The target is a volume per atom of 17.205 Å³ for Tl3GeF7 (P4/mbm), within 0.030 Å³. The setting to vary is biaxial strain in the (001) plane. Each run uses r2SCAN in VASP 6.6.1. The settings at which a calculation may be performed are restricted to -1.6, -0.8, 0, +0.8 and +1.6 %.

The first result is 17.059 Å³. It comes from the run at 0 %. So far the result was too low. It is known that stretching a crystal usually gives it more volume. That pointed to +0.8 % as the next setting. The run gave 17.193 Å³. The target is met within the tolerance. That ends the search after two runs.